Search for a target defect formation energy among point defects in crystals that contain tellurium

The search covers 10 point defects in crystals that contain tellurium, with the goal of a defect formation energy of 1.1 eV to within 0.1 eV. Candidates are calculated one by one with PBEsol as implemented in VASP 6.6.1.

The following table summarizes the maximum shift of a host atom of the candidates, as obtained in earlier calculations.

| candidate | crystal structure | defect | max. shift of a host atom (Å) |
|---|---|---|---|
| Cd4TeSeS2 | Amm2 | S-on-Te antisite, cell of 32 atoms | 0.212 |
| GaIn3Te4 | Pmmm | Te interstitial, cell of 33 atoms | 0.745 |
| Pb6Te2Se3S | Pm | Se-on-Pb antisite (site 2 of 6), cell of 24 atoms | 0.316 |
| ZnCdTe2 | R3m | Te interstitial, −3% biaxial strain in the (0001) plane, cell of 29 atoms | 1.981 |
| CdPbTe2 | Cm | Cd vacancy (site 3 of 3), cell of 23 atoms | 0.190 |
| InSb3Te6 | – | Te-on-Sb antisite (site 1 of 3), sheet, cell of 20 atoms | 0.090 |
| V2NiTe2O10 | P-1 | O vacancy (next to 1 Te and 2 V), cell of 29 atoms | 0.463 |
| ReMoTe2S2 | Imm2 | Te interstitial, cell of 25 atoms | 1.226 |
| CrGeTe3 | – | Te-on-Cr antisite, sheet, cell of 30 atoms | 0.276 |
| Mg6TeSe3S2 | P3m1 | Se vacancy (site 3 of 3), cell of 47 atoms | 0.332 |

The choice is guided by earlier results for point defects in crystals that contain tellurium, in which a larger maximum shift of a host atom was mostly accompanied by a higher defect formation energy.

The first calculation is made for the S-on-Te antisite in Cd4TeSeS2 and yields -0.7 eV. Since the result is below the target, a crystal with a larger maximum shift of a host atom is chosen next. This is the Te interstitial in GaIn3Te4, whose maximum shift of a host atom is 0.745 Å, and its result is 2.0 eV. A linear estimate from the last two results suggests a maximum shift of a host atom of roughly 0.567 Å. The closest remaining candidate is the O vacancy in V2NiTe2O10 (0.463 Å), which yields 3.1 eV. Here the rule of thumb fails: the O vacancy in V2NiTe2O10 moves the result away from the target. The maximum shift of a host atom alone cannot predict the outcome, so the search proceeds. Since the result is above the target, a crystal with a smaller maximum shift of a host atom is chosen next. This is the Te-on-Cr antisite in CrGeTe3, whose maximum shift of a host atom is 0.276 Å, and its result is 1.1 eV. This is close enough to the target of 1.1 eV, and the search among the crystals ends here.